## Effective electron mass among crystals of four elements

Which of 9 crystals of four elements has an effective electron mass of 0.22 mₑ, within a tolerance of 0.01 mₑ? To answer this, the effective electron mass is computed for each candidate in turn with r2SCAN+D4 in the unnamed plane-wave code. Previous calculations have established the band gap of each candidate, and these values are summarized in the table.

```
candidate   structure  band gap (eV)
Al4GaAsP4         R3m           1.72
Mg2InAgS4       I-42m           2.25
RbLiBrCl          R3m           4.99
Zn2GaIn3O8       R-3m           2.10
MgZn4CdSe6       P3m1           1.73
Bi8TeSe3O8       C2/m           0.63
GaBAsN          P-6m2           0.30
Al3GaAs2P2        P-1           0.64
Zn2Cd2SeS3        R3m           1.65
```

The choice of candidates rests on earlier findings for crystals of four elements, according to which their band gaps and effective electron masses mostly increase together.

The first calculation concerns Zn2Cd2SeS3 and yields an effective electron mass of 0.16 mₑ.

This result is too low, so a crystal with a larger band gap is taken next: Mg2InAgS4, whose band gap is 2.25 eV. It gives 0.24 mₑ.

A straight line through the last two results places the target at a band gap of about 2.10 eV. Among the remaining candidates, Zn2GaIn3O8 comes nearest, with 2.10 eV, and gives 0.22 mₑ.

This crystal thus satisfies the condition of the search, which ends here.